Here's the question: at which biaxial strain in the (0001) plane does the Fermi velocity of CrC (WC type) reach 4.16 ×10⁵ m/s, to within 0.02 ×10⁵ m/s? We answer it with PBEsol calculations in VASP. Before guessing, remember that the setting can only be -3, -2, -1 and 0 %, because those are the runs we are able to do.

The first run, at 0 %, gives 3.82 ×10⁵ m/s. Look at where we started: an end of the range, and the value was already too low. Only one direction is left, so we go to -1 %, which gives 3.98 ×10⁵ m/s.

From a linear estimate based on the last two runs, the target should be near -2.1 %, so the next run is at -2 %, the nearest available, giving 4.09 ×10⁵ m/s. A straight line through the last two runs hits the target at about -2.6 %. The nearest available setting is -3 %, and there we get 4.17 ×10⁵ m/s. Close enough to 4.16 ×10⁵ m/s, and the search ends after four runs.